## Finding the number of layers that gives MoSeS (R3m) a chosen energy above the bulk

What number of layers brings the energy above the bulk of MoSeS (R3m) to 0.654 J/m²? We accept anything within 0.004 J/m² and find it with PBE+D3(BJ) calculations in VASP. Keep in mind that runs are possible only at 1, 2, 3 and 5 layers, and at no other setting.

We begin at 1 layer, which gives 0.569 J/m². Starting at the edge of the available settings gave a value below what we want. Nothing lies past that edge, so the search can only continue inward, with 3 layers. That run gives 0.627 J/m². We moved in the right direction but fell short. The next run is further on, at 5 layers, and gives 0.655 J/m². That is within the tolerance, and the search stops after three runs.